In this example we search 9 crystals that contain zinc for a formation energy of -0.2989 eV/atom, allowing 0.0500 eV/atom, and we calculate the formation energy of one candidate at a time with PBE in the unnamed plane-wave code.

From earlier calculations we already know the volume per atom of each candidate, as listed in the following table.

| candidate | structure | volume per atom (Å³) |
|---|---|---|
| Zn2Hg3Te3Se2 | R3m | 31.357 |
| Mg2ZnCdSe4 | Pm | 26.753 |
| MgZn3Cd8Pd2Pt2 | Fmm2 | 18.117 |
| MgZn6O7 | C2/m | 10.076 |
| MgZn3O4 | R-3m | 10.018 |
| MnZnO2 | P1 | 12.666 |
| ZnPd4Pb | P-6m2 | 16.778 |
| Zn2Hg2SeS3 | P3m1 | 24.203 |
| ZnHg2Te3 | C2 | 31.846 |

Earlier results for crystals that contain zinc show that those with a larger volume per atom mostly have a higher formation energy, and this guides our choice among the candidates.

The search opens with MnZnO2, whose calculated formation energy is -1.3852 eV/atom. To raise the result, a candidate with a larger volume per atom is selected: Zn2Hg3Te3Se2 (31.357 Å³), giving -0.2969 eV/atom. That falls within the tolerance, so the search ends here with this crystal after two runs.